For KTaO3 (cubic perovskite), we are looking for the biaxial strain in the (110) plane that gives a mean nearest-neighbour distance of 2.1628 Å within 0.0010 Å. Each run is a PBEsol calculation in VASP 6.6.1. For now, the set of settings we can run is limited to -2, -1, 0, +1 and +2 %.

At 0 %, the starting point, the result is 2.1603 Å. So far the result is too low. Since stretching a crystal usually moves its atoms apart, we moved to +2 % next, and that gave 2.1653 Å.

Drawing a straight line through the last two results puts the target near +1.0 %. We ran the closest available setting, +1 %, and got 2.1627 Å. That is within the tolerance, so the search ends here after three runs.